This entry searches 13 crystals with the cubic perovskite structure for one with a mean nearest-neighbour distance of 2.09 Å, within 0.04 Å. Candidates are calculated one by one with PET-OMat-S in UPET 0.3.1. The mean atomic mass of each candidate is already known:

```
candidate  mean atomic mass (u)
RbPbCl3                    79.8
CsCdF3                     60.5
LaFeS3                     58.2
TiZnO3                     32.2
BaTaO3                     73.3
CsCdBr3                    97.0
MgCoO3                     26.2
LaScO3                     46.4
KSnF3                      43.0
TlGeI3                    131.5
SrTaO3                     63.3
RuPbO3                     71.3
SrCoO3                     38.9
```

In earlier data on crystals with the cubic perovskite structure, candidates whose mean atomic mass is higher mostly also have a mean nearest-neighbour distance that is larger. The next pick relies on this.

1. Run 1 is CsCdBr3. Its mean nearest-neighbour distance comes out as 3.04 Å.
2. Too high, so the search moves to a lower mean atomic mass. TiZnO3 has 32.2 u and gives 2.08 Å.

This crystal meets the target. Done.